The task was to identify, among 10 crystals of space group R3m that contain selenium, a crystal with an elastic constant C33 of 48.7 GPa ± 3.0 GPa. I calculated candidates one by one using PET-OMat-S+D3(BJ) in UPET 0.3.1.

The formation energy of each candidate is known from earlier calculations and is listed below.

| candidate | formation energy (eV/atom) |
|---|---|
| ZnSnSe2 | -0.3994 |
| GaInSe3 | -0.5232 |
| Cd5TeSe2S2 | -0.5414 |
| Bi2Sb2Se3S3 | -0.3508 |
| Zn7Se2S5 | -0.8032 |
| ZnCdSe2 | -0.5790 |
| BiPTe2Se | -0.0564 |
| InSe | -0.4901 |
| BiAsTe2Se | -0.1640 |
| Zn3HgSeS3 | -0.6395 |

I guide the choice by a trend seen in earlier results for crystals of space group R3m that contain selenium: those with a higher formation energy mostly have a lower elastic constant C33.

1. I started with InSe and obtained 37.2 GPa.
2. The result is below the target. Next came ZnCdSe2, with a lower formation energy of -0.5790 eV/atom, which gave 98.8 GPa.
3. By a linear estimate from the last two results, the target corresponds to a formation energy near -0.5067 eV/atom. The closest candidate left is GaInSe3, at -0.5232 eV/atom. It gave 50.2 GPa.

This is the crystal the search was meant to find, and no further candidates need checking.